We want the pressure at which CaHfO3 (cubic perovskite) has a change in volume per atom of -3.301 %, give or take 0.200 %, and find it with SevenNet-l3i5 in SevenNet. The runs are restricted to 2, 4, 6 and 8 GPa. No other settings can be used.

A first calculation at 4 GPa yields -2.235 %. Too high, then, and with one run there is no telling which direction helps. A run at 2 GPa follows and yields -1.148 %.

On a straight line through the two most recent points, the target would be met at about 6.0 GPa. The closest available setting, 6 GPa, gives -3.265 %. That is close enough to the target of -3.301 %, and the search stops after three runs.

The table below lists every run described above, in the order they were carried out.

| pressure (GPa) | change in volume (%) |
|---|---|
| 4 | -2.235 |
| 2 | -1.148 |
| 6 | -3.265 |